### A screen of crystals of space group P3m1 for a chosen band gap

Which of 10 crystals of space group P3m1 has a band gap of 1.24 eV, within 0.05 eV? The band gap is calculated for one candidate at a time with rSCAN in GPAW. The calculations start from structures that were relaxed earlier with LDA.

Each candidate's mean atomic mass is already known. The table below lists these values.

| candidate | mean atomic mass (u) |
|---|---|
| Hg2TeSe | 151.9 |
| Cd2TeSe | 107.8 |
| Zn3TeS2 | 64.6 |
| Cd3TeS2 | 88.2 |
| TiGe3C4 | 39.2 |
| ZnHgTeS | 106.4 |
| TaNbCr2Al2C2 | 57.0 |
| Zn2TeSe | 84.3 |
| Hg3TeS2 | 132.2 |
| LuInN2 | 79.5 |

The choice of candidates is guided by earlier results for crystals of space group P3m1: there, a higher mean atomic mass mostly comes with a smaller band gap.

The first crystal to be calculated is Cd3TeS2, and the result is 0.33 eV. The result is below the target. The search therefore moves to a crystal with a lower mean atomic mass, TiGe3C4 (39.2 u), which gives 1.23 eV. That meets the target of 1.24 eV within the tolerance, and the search stops after two runs.